### Determination of the strain along [100] under uniaxial stress that gives TiSn3O8 (Immm) a specified minimum direct gap

For TiSn3O8 (Immm), the strain along [100] under uniaxial stress is sought at which the minimum direct gap equals 1.87 eV within a tolerance of 0.01 eV. The minimum direct gap is calculated with PBE using GPAW 26.7.0. Calculations are available only at -4.5, -3, -1.5 and 0 %.

Initially, a run is made at 0 %. It returns 1.79 eV.

A value that is too low at the very edge of the range leaves only one direction open. Accordingly, -1.5 % is tried next, with a result of 1.87 eV.

This satisfies the tolerance. The search therefore ends, having required two runs in total.